Among 11 crystals with the wurtzite structure, we look for a Debye temperature of 328.51 K, within 20.00 K. Calculations with PET-MAD-S 1.6+D3(BJ) in UPET handle one candidate at a time. The mean nearest-neighbour distance of every candidate is known from previous calculations. Here they are.

```
candidate	mean nearest-neighbour distance (Å)
GaN	1.9396
GaP	2.3462
CdTe	2.8206
InSb	2.8154
GeC	1.9687
GaAs	2.4421
InP	2.5432
ZnO	1.9627
MgTe	2.7819
BN	1.5568
HgTe	2.8251
```

Earlier results for crystals with the wurtzite structure show a pattern. Those with a larger mean nearest-neighbour distance mostly have a lower Debye temperature. That helps steer the search.

First up is ZnO, with a result of 389.25 K.

That is too high, so the next candidate should have a larger mean nearest-neighbour distance. The choice is GaP, whose mean nearest-neighbour distance is 2.3462 Å. It gives 425.24 K.

The result for GaP moved away from the target, against the rule of thumb. So the mean nearest-neighbour distance is not all that counts. The search goes on. Since the value lies above the target, we choose GaAs for its larger mean nearest-neighbour distance, 2.4421 Å. Its result is 323.55 K.

That result is close enough to the target of 328.51 K. The search ends with this crystal.